Screening films that contain bromine for a target ionisation energy

Search among 11 films that contain bromine for an ionisation energy of 6.334 eV, tolerance 0.030 eV. Method: LDA in CP2K 2026.2, one candidate per run. Structures were not relaxed in these runs. They had been relaxed earlier with r2SCAN.

The table lists the band gap for each candidate, from earlier calculations.

```
candidate,crystal structure,film,band gap (eV)
Cs2MgCdBr6(10-10),P-3m1,13.1 Å,3.204
AgBr(001),rock salt,14.2 Å,0.498
RbKIBr(110),P4/mmm,6.9 Å,3.951
Cs2ScCoBr6(10-10),P-3m1,19.7 Å,0.554
MgInBr3(001),Pnma,15.1 Å,1.989
CsCaBr3(10-10),P6_3/mmc,13.4 Å,4.122
Rb2CuBr2Cl2(001),Cmce,10.7 Å,0.498
CdBiS2Br(010),C2/m,8.0 Å,1.671
Cs2SnBr6(111),Fm-3m,12.5 Å,1.461
Na3BrCl2(110),I4/mmm,11.4 Å,4.483
Si2Ge2Br(0001),–,"13 Å, H-capped, Br at the surface",0.414
```

Earlier results for films that contain bromine show that a larger band gap mostly goes with a higher ionisation energy. This guides the choice.

First candidate: Na3BrCl2(110). Its ionisation energy is 6.827 eV. Above target. Next candidate: RbKIBr(110), whose band gap is smaller at 3.951 eV. Result: 6.020 eV. A straight line through the last two results puts the target at a band gap of about 4.158 eV. Of those left, CsCaBr3(10-10) comes nearest (4.122 eV). It gives 6.341 eV. The target was 6.334 eV. This crystal meets it, so the search stops.